# Screening of films with (110) faces for a given electron affinity

From a set of 10 films with (110) faces, a crystal with an electron affinity of 2.43 eV, within 0.10 eV, is to be found. For this, LDA calculations in SIESTA are carried out on one candidate after another.

For each candidate, the mean nearest-neighbour distance has already been calculated. The values are as follows.

| candidate | crystal structure | film | mean nearest-neighbour distance (Å) |
|---|---|---|---|
| GeSnSe2(110) | Cmc2_1 | 4.2 Å | 2.639 |
| Cs5I2Cl3(110) | – | 14 Å, I at the surface | 3.443 |
| Cs5Br2Cl3(110) | – | 14 Å, Br at the surface | 3.432 |
| Cd2TeS(110) | – | 9 Å, S at the surface | 2.568 |
| ZnTe(110) | zinc blende | 8.7 Å | 2.586 |
| HfSiO4(110) | I4_1/amd | 9.3 Å | 1.708 |
| GaAs(110) | zinc blende | 10.0 Å | 2.435 |
| SrZnTe2(110) | – | 9 Å, Zn at the surface | 2.900 |
| SrSe(110) | rock salt | 6.6 Å | 3.027 |
| InAs(110) | zinc blende | 4.4 Å | 2.583 |

Earlier results for films with (110) faces show that those with a larger mean nearest-neighbour distance mostly have a smaller electron affinity. This guides the choice of candidates.

The first crystal taken up is HfSiO4(110), and its electron affinity is found to be 3.58 eV.

Since the value exceeds the target, the next candidate should have a larger mean nearest-neighbour distance. The calculation for GaAs(110), whose mean nearest-neighbour distance is 2.435 Å, gives 4.31 eV.

The result for GaAs(110) moved away from the target, contrary to the rule of thumb, which shows that the mean nearest-neighbour distance is not the only factor. The search continues. Because the result lies above the target, the choice falls on a crystal with a larger mean nearest-neighbour distance, namely SrSe(110) (3.027 Å). The calculated value is 2.43 eV.

With this result inside the tolerance, the search identifies this crystal as the one sought.